We ask which of 9 crystals of space group P4/mmm has a maximum zone-centre phonon frequency without LO shift of 299 cm⁻¹, within 5 cm⁻¹, and calculate the maximum zone-centre phonon frequency without LO shift one candidate at a time with LDA in CP2K.

Earlier calculations give the volume per atom of each candidate, as the table lists.

```
candidate    volume per atom (Å³)
Hg2TeS                       23.6
Ge2Sn2TeSe3                  24.6
Sn2TeS                       27.1
Al2SbAs                      20.3
NiCu                         10.5
RbZn4As3                     21.0
Zn2TeS                       19.1
NiCu2Hg                      12.8
GeSnS2                       20.9
```

Among crystals of space group P4/mmm, a larger volume per atom mostly goes with a lower maximum zone-centre phonon frequency without LO shift, according to earlier results. The search uses this to pick the next candidate. We begin with Zn2TeS, which gives 197 cm⁻¹. The result falls short of the target. We therefore pick NiCu, whose volume per atom is smaller at 10.5 Å³, and obtain 300 cm⁻¹. This crystal is the one the search looks for, so it ends here.